# Finding the pressure that gives Cu3Ag3Sn2 (P4mm) a target lattice parameter a

The goal is the pressure that brings the lattice parameter a of Cu3Ag3Sn2 (P4mm) to 3.2600 Å, within 0.0050 Å. We calculate with PET-OMat-S in UPET 0.3.1. For this question, the data set offers runs at 0, 2.5, 5 and 10 GPa and nowhere else.

We start at 2.5 GPa and obtain 3.3351 Å. So far the result is too high. Because pressure usually shortens the lattice parameters, the next run uses 5 GPa and obtains 3.3061 Å. A straight line through the last two runs reaches the target at about 9.0 GPa. The nearest available setting is 10 GPa, which gives 3.2611 Å. This lies within the tolerance, so the search stops.

All runs mentioned above appear in the table below, from first to last.

```json
[
  {"pressure (GPa)": 2.5, "a (Å)": 3.3351},
  {"pressure (GPa)": 5, "a (Å)": 3.3061},
  {"pressure (GPa)": 10, "a (Å)": 3.2611}
]
```